We search 11 crystals that contain calcium for a mean nearest-neighbour distance of 2.92 Å, within 0.03 Å. One candidate is calculated at a time, with MACE-MPA-0 in MACE.

Known mean atomic mass of each candidate:

\begin{tabular}{lr}
\hline
candidate & mean atomic mass (u) \\
\hline
CaRuSO2 (P4/mmm) & 41.0 \\
SrCaHfSnO6 (Pmmm) & 52.1 \\
Ca2ZrSnO6 (Pmm2) & 38.6 \\
Ca2ZnN2 (I4/mmm) & 34.7 \\
Ca2Ti2SO5 (Fmm2) & 28.8 \\
CaZrO3 (Cm) & 35.9 \\
CaZrNb2O8 (C2) & 37.1 \\
SrCaHfGeO6 (F-43m) & 47.5 \\
CaCdGe (P-62m) & 75.0 \\
SrCaCu2Se4 (P4/mmm) & 71.3 \\
Ba3CaRu2O9 (P-3m1) & 53.2 \\
\hline
\end{tabular}

The choice follows a trend seen in earlier results for crystals that contain calcium. When the mean atomic mass is higher, the mean nearest-neighbour distance is mostly larger too.

First we calculate Ca2ZnN2. The mean nearest-neighbour distance is 2.07 Å. Too low. We pick a candidate with a higher mean atomic mass, SrCaCu2Se4 (71.3 u). The result is 2.64 Å. The result is below the target. Next is CaCdGe, whose mean atomic mass is higher, at 75.0 u. It gives 2.91 Å. This crystal is the match. The search took three runs.